Using HSE03 in VASP, we calculate the band gap of one candidate at a time, looking among 13 crystals of space group P1 for one that gives 1.357 eV within 0.200 eV. Before these calculations, the crystal structures had been relaxed with a different method, PBEsol.

Each candidate's mean atomic mass is known in advance and appears in the table.

```
candidate,mean atomic mass (u)
SnO2,50.2
ZrHfTi2O8,41.1
PdPtTeSeS2,95.4
AlGa6InAs4P4,61.5
ZrNb2Si3O12,30.7
ZrHf2Si3O12,40.2
ZrSi3Sn2O12,33.6
W2MoTeO12,49.0
ZrTiSi2N4O2,28.3
ZrTi2Si3O12,25.7
Li6Sb2Se3S3,44.2
Y2Sc2InN5,45.3
TiSi2GeN4O2,26.5
```

Among crystals of space group P1, earlier results show that the band gap is mostly smaller when the mean atomic mass is higher. This guides our choice of candidate.

First up is Li6Sb2Se3S3, for which we obtain 2.362 eV. We are above the target, so we go to AlGa6InAs4P4, whose mean atomic mass of 61.5 u is higher. This gives 1.776 eV. The result is above the target. Following the rule of thumb, we move to a higher mean atomic mass and choose PdPtTeSeS2 (95.4 u), which gives 1.272 eV. This crystal matches the target closely enough, and the search is complete.